# Adjusting pressure to reach a target density for TiTaRu2 (P4/mmm)

To identify the pressure giving a density of 12.140 g/cm³ (tolerance 0.020 g/cm³) for TiTaRu2 (P4/mmm), we performed PBEsol calculations in Quantum ESPRESSO at several settings. Runs are available at 0, 2, 4 and 8 GPa and at no other settings.

The first run, at 2 GPa, gives 12.223 g/cm³. Because pressure raises the density, a result that is too high points towards 0 GPa. The calculation at that setting gives 12.127 g/cm³.

This meets the target of 12.140 g/cm³: at 0 GPa, the value is 12.127 g/cm³. In total, two runs were required. Exactly 12.140 g/cm³ would be expected near 0.27 GPa, as estimated by interpolation between the runs.